Which of these 15 crystals that contain cobalt has a degree of spin polarisation near the Fermi level of 54.23 %, within 3.00 %? We calculate the degree of spin polarisation near the Fermi level with LDA in VASP 6.6.1, one candidate at a time. The crystal structures were relaxed beforehand with a different method, r2SCAN. To guide the search we use the mean atomic mass, already known for each candidate and listed below.

| candidate | mean atomic mass (u) |
|---|---|
| AlCo2 (P-3m1) | 48 |
| Ti2MnCoSb2 (R3m) | 76 |
| Ti2FeCoSb2 (R3m) | 76 |
| TaAlCo2 (Heusler) | 81 |
| Mn2AlCo4Ge (P4/mmm) | 56 |
| NbCo6Mo (P4/mmm) | 68 |
| FeCo3Ge (Cmcm) | 61 |
| CoNiSn2 (Pmma) | 89 |
| Co3Au3Sn2 (R-3m) | 126 |
| FeCo2Pd (I4/mmm) | 70 |
| Co7Ni2 (P-31m) | 59 |
| V2CoRuO6 (R3) | 36 |
| In2CoF4 (I4/mmm) | 52 |
| NbCo4Mo (C2/m) | 71 |
| Co4NiGe (P-6m2) | 61 |

We can use what is known about crystals that contain cobalt. In earlier results, those with a higher mean atomic mass mostly had a lower degree of spin polarisation near the Fermi level, and we choose the next candidate accordingly.

1. The search starts at Mn2AlCo4Ge, and the degree of spin polarisation near the Fermi level we obtain is 93.62 %.
2. Since we are above the target, we move to a higher mean atomic mass. The candidate is CoNiSn2 (89 u), and it gives 31.22 %.
3. Since we are below the target, we move to a lower mean atomic mass. The candidate is NbCo4Mo (71 u), and it gives 35.85 %.
4. To bring the result up, we pick a crystal with a lower mean atomic mass, namely Co7Ni2 at 59 u. The calculation gives 68.87 %.
5. That is too high, so we turn to a crystal with a higher mean atomic mass: NbCo6Mo, with 68 u. It gives 12.00 %.
6. That is too low, so we turn to a crystal with a lower mean atomic mass: FeCo3Ge, with 61 u. It gives 56.50 %.

So this crystal fits the target within the tolerance, and we stop here.